The task is to find, among 13 crystals of two elements, one whose minimum direct gap is 3.783 eV within 0.200 eV. The minimum direct gap comes from PBE0@PBE calculations in GPAW 26.7.0, run for one candidate at a time. All geometries come from an earlier relaxation with PBE+D3(BJ). The following list gives the mean atomic mass of each candidate, known in advance.

```
candidate  structure  mean atomic mass (u)
BaI2           P-62m                 130.4
BeBr2           Ibam                  56.3
Bi2S3           R-3m                 102.8
BiI             C2/m                 167.9
CdBr2           R-3m                  90.7
Nb2O5         P2_1/m                  38.0
Bi2Te3          R-3m                 160.2
TeI              P-1                 127.2
Nb2O5           C2/m                  38.0
GeC3            Pmm2                  27.2
CdCl2          P-4m2                  61.1
PtO2       CdI2 type                  75.7
IO3              P-1                  43.7
```

The choice follows a trend seen in earlier results for crystals of two elements: those with a higher mean atomic mass mostly have a smaller minimum direct gap.

The search begins with Bi2S3, which gives 1.622 eV. That is too low, so the next pick has a lower mean atomic mass: IO3, with 43.7 u. It gives 3.866 eV. That result is within the tolerance of the target, so this is the crystal the search was after.